**Matching a required effective electron mass within crystals that contain copper**

Which of 9 crystals that contain copper has an effective electron mass of 0.144 mₑ, within 0.020 mₑ? The effective electron mass is calculated with HSE06 in VASP 6.6.1, one candidate at a time. The band gap of each candidate is known from earlier calculations and is listed in the following table.

```
candidate     structure  band gap (eV)
Cu2HgSnSe2S2       Fmm2          0.649
ZnBeGaCuS4          I-4          3.297
AlCuO2             R-3m          3.501
AlGaCu2Te4           Pc          1.526
Cd2CuAg3I8           C2          2.795
ScCuSe2           I-42d          2.177
Cu2HgSnSe4          I-4          0.428
AlCd2CuSe4          I-4          1.649
CuAg3Sb4S8           Pm          1.756
```

For crystals that contain copper, a larger effective electron mass has mostly been found together with a larger band gap in earlier results, and candidates are chosen on this basis.

The search is begun with Cd2CuAg3I8, for which 0.277 mₑ is obtained.

As the value lies above the target, CuAg3Sb4S8 is selected, having a smaller band gap of 1.756 eV. It gives 0.382 mₑ.

The result for CuAg3Sb4S8 moved away from the target, contrary to the rule of thumb, so the band gap is evidently not the only factor. The search is continued. Since the result is too high, a smaller band gap is required. The candidate Cu2HgSnSe2S2 (0.649 eV) gives 0.091 mₑ.

The value falls short of the target. Next, AlGaCu2Te4 is chosen for its larger band gap (1.526 eV), and 0.140 mₑ is obtained.

This is the crystal that was sought, and the search ends after four runs.